Target: an elastic constant C13 of 43 GPa within 2 GPa, among 12 crystals that contain mercury. Each candidate is calculated in turn with PBEsol in VASP. Values of volume per atom for the candidates, taken from earlier calculations:

| candidate | structure | volume per atom (Å³) |
|---|---|---|
| MgHgTe2 | P4/mmm | 26.66 |
| In2HgTe4 | I-4 | 34.46 |
| Mg4HgS5 | R3m | 23.11 |
| SrHg2 | P6/mmm | 27.83 |
| BaHgF4 | R-3m | 16.87 |
| Cd3HgSe2S2 | P3m1 | 26.67 |
| Mg5HgO6 | P4/mmm | 10.56 |
| MgHgS2 | P4/mmm | 19.20 |
| LiGaHg2Te4 | I-4 | 31.60 |
| MgHg2Te2S | P3m1 | 30.78 |
| Cd2Hg2SeS3 | P3m1 | 26.03 |
| HgZnTe2 | R3m | 31.18 |

Earlier results for crystals that contain mercury show that a larger volume per atom mostly goes with a lower elastic constant C13. This guides the choice among the candidates.

MgHgS2 comes first and gives 61 GPa. Too high. Next is Cd2Hg2SeS3, whose volume per atom is larger at 26.03 Å³, giving 43 GPa. With the result inside the tolerance of the target, this crystal is the one sought. The search took two runs.